### Finding the pressure at which Ru (Pm-3m) reaches a given density

We want to find the pressure that brings the density of Ru (Pm-3m) to 10.50 g/cm³, with a tolerance of 0.02 g/cm³, using PBE calculations in the unnamed plane-wave code. The setting cannot be varied freely here, because results can be obtained at -2, -1, 0, 0.3, 0.7, 1.5, 3, 5, 7.5 and 10 GPa and at no other values.

A first calculation at 0 GPa yields 10.60 g/cm³. So far the value is too high. Since pressure raises the density, the next setting should lie on the side that corrects this, and we therefore try -2 GPa, which gives 10.50 g/cm³. Since this is close enough to the target of 10.50 g/cm³, no further runs are needed.